# Matching the strain normal to the plane of Si3GeSn4 (Pmm2) to a target by changing the biaxial strain in the (010) plane

The aim is to find the biaxial strain in the (010) plane at which Si3GeSn4 (Pmm2) has a strain normal to the plane of 1.492 %, to within 0.100 %. Calculations use r2SCAN in VASP 6.6.1. Calculations can be done at -2.4, -1.2, +1.2 and +2.4 % only.

We start at -1.2 %. The result is 0.658 %. The current result is too low. It is known that a crystal that is stretched in a plane usually gets thinner across it. This points to -2.4 %, which gives 1.486 %. The result meets the target of 1.492 % within the tolerance. The search ends after two runs.